Target formation energy for Cd4Se3S (P-43m): search over share of Se replaced by Te

This search targets a formation energy of -0.580 eV/atom, within 0.008 eV/atom, for Cd4Se3S (P-43m), varying the share of Se replaced by Te. All runs use PBEsol in GPAW 26.7.0. Calculations are available only at the following settings: 0, 33.3, 66.7 and 100 %.

The first run, at 66.7 %, gives -0.466 eV/atom. This is above the target, and a single run does not show which way to go, so a second run is made at 0 %. It gives -0.580 eV/atom. This lies within the tolerance of the target value, and the search ends here.